The question addressed by these PET-MAD-S 1.6 calculations in UPET is at which biaxial strain in the (0001) plane the volume per atom of Al2O3 (R-3c) equals 8.55 Å³, within a tolerance of 0.01 Å³. Runs can be performed at -0.5, 0, +0.5 and +1 %, and at no settings in between.

At 0 %, the first calculation gives a value of 8.51 Å³. At this point the result is too low. It is known that stretching a crystal usually gives it more volume. This points the search toward +1 %, where the value is 8.65 Å³. A linear estimate from the last two results places the target near +0.29 %, so the next run is at +0.5 %, the closest available setting. It yields 8.58 Å³. Both neighbouring settings, 0 % and +0.5 %, miss the tolerance, although the target of 8.55 Å³ lies between their results. The search therefore reports +0.5 % as the closest, with 8.58 Å³. Interpolating linearly between the two results gives an estimate of about +0.29 %.